## The search for a given ionisation energy among films that contain sulfur

Which of 11 films that contain sulfur has an ionisation energy of 6.19 eV, within a tolerance of 0.04 eV? To answer this, the ionisation energy of individual candidates is calculated in turn with PBE in VASP 6.6.1. For each candidate, the mean nearest-neighbour distance has been determined in previous calculations, as summarised in the table below.

| candidate | crystal structure | film | mean nearest-neighbour distance (Å) |
|---|---|---|---|
| HfSnS4(110) | I4_1/a | 4.4 Å | 2.3892 |
| Sn2TeS3(010) | Imm2 | 8.0 Å | 2.5930 |
| ZnHgTeS(11-20) | R3m | 4.3 Å | 2.4212 |
| As2Te2S(010) | C2/m | 7.7 Å | 2.4645 |
| Mg3TeSeS(11-20) | P3m1 | 6.4 Å | 2.5120 |
| KBiS2(11-20) | R-3m | 8.3 Å | 2.7356 |
| ZnS(11-20) | P6_3mc | 3.8 Å | 2.2647 |
| Mg2ZnCdS4(11-20) | P3m1 | 8.1 Å | 2.3834 |
| Zn2SeS(11-20) | P3m1 | 3.9 Å | 2.3042 |
| SnS(010) | Pnma | 6.0 Å | 2.5104 |
| CdS(11-20) | – | 8 Å, S at the surface | 2.5055 |

For films that contain sulfur, previous results suggest that the mean nearest-neighbour distance and the ionisation energy tend to move in opposite directions: those with a larger mean nearest-neighbour distance mostly have a lower ionisation energy. This serves as a guide in the present search.

1. The search begins with CdS(11-20), for which the calculation gives 6.13 eV.
2. To raise the result, a candidate with a smaller mean nearest-neighbour distance is selected, namely As2Te2S(010) (2.4645 Å). It yields 5.11 eV.
3. The result for As2Te2S(010) moved away from the target, contrary to the rule of thumb, which shows that the mean nearest-neighbour distance is not the only factor. Since the result falls short of the target, the next candidate is chosen with a smaller mean nearest-neighbour distance. This is ZnS(11-20), with a mean nearest-neighbour distance of 2.2647 Å, and its calculation yields 6.21 eV.

The result matches the target of 6.19 eV within the tolerance, so this crystal is identified as the one sought.